# Candidates among crystals that contain silicon for a chosen elastic constant C13

The aim is to find which of 11 crystals that contain silicon has an elastic constant C13 of 101 GPa, to within 5 GPa. The elastic constant C13 is calculated for one candidate at a time with PBE in CP2K. The volume per atom of each candidate, known from earlier calculations, is listed below.

\begin{tabular}{lrr}
\hline
candidate & structure & volume per atom (Å³) \\
\hline
SiGe & P6\_3mc & 22.04 \\
SiSn2Pb & P3m1 & 33.72 \\
SiSn2Pb7 & R3m & 40.17 \\
Si4GeC & P3m1 & 17.46 \\
TaSi2 & I4/mmm & 14.69 \\
NbSiC2 & P-4m2 & 12.46 \\
SiSn & wurtzite & 28.23 \\
CoRuSi2 & P4/mmm & 11.76 \\
CrSi2 & P6\_222 & 11.85 \\
SiGeO4 & I-4 & 15.57 \\
SiSn & R-3m & 28.08 \\
\hline
\end{tabular}

For crystals that contain silicon, previous results suggest that the elastic constant C13 is mostly lower when the volume per atom is larger, and the candidates are chosen with this in mind. The first calculation, for Si4GeC, gives an elastic constant C13 of 44 GPa. The value is below the target. The next candidate has a smaller volume per atom: CoRuSi2, at 11.76 Å³, which gives 145 GPa. Drawing a straight line through the two latest results gives a volume per atom of about 14.24 Å³. TaSi2, with 14.69 Å³, is the nearest of those remaining and gives 101 GPa. This crystal is therefore the one that was looked for, and no further candidates need checking.